# Finding the pressure that gives KCuH2O2 (C2) a chosen lattice parameter b

Task: find the pressure that gives KCuH2O2 (C2) a lattice parameter b of 5.807 Å, within 0.070 Å. The answer comes from PET-OMAD-S calculations done in UPET. The search is limited to the settings 0, 2.5, 5 and 10 GPa, since runs are possible there and nowhere else.

A first run at 0 GPa gives 5.968 Å. So far the result is too high. It is known that pressure usually shortens the lattice parameters. This points to 5 GPa as the next setting, which gives 5.459 Å.

A linear estimate from the last two runs points to about 1.6 GPa. The closest setting on offer is 2.5 GPa. It gives 5.636 Å. Both 0 GPa and 2.5 GPa fall outside the tolerance, although the target of 5.807 Å lies between their results. They are neighbours, so no setting remains between them. The nearest result is that of 0 GPa, 5.968 Å. A straight line through the two results meets the target near 1.2 GPa.